Our target is a minimum direct gap of 1.81 eV for GaAgO2 (R-3m), within 0.01 eV. We vary the shear strain between [1-100] and [11-20] and calculate each setting with PBEsol in ABINIT. We restrict the search to 0, +2.25, +4.5 and +6.75 %, since the setup allows runs at these settings only.

Our first run uses +2.25 % and returns 1.77 eV.

This is too low, and one run does not show which way to go, so we make a second run at 0 %. It gives 1.81 eV.

This falls within the tolerance, which completes the search in two runs.